**Dependence of the density of TiTaGaO6 (P4_2nm) on pressure**

For TiTaGaO6 (P4_2nm), the pressure is sought that gives a density of 6.80 g/cm³, with a tolerance of 0.01 g/cm³. All runs use PBE in Quantum ESPRESSO. No setting other than 0, 2.5, 5 and 7.5 GPa can be used in the runs.

At 0 GPa the first result is 6.64 g/cm³.

At this stage the result is too low, and pressure raises the density. Setting 5 GPa is therefore run next. It gives 6.80 g/cm³. This meets the target of 6.80 g/cm³ within the tolerance, and the search stops here.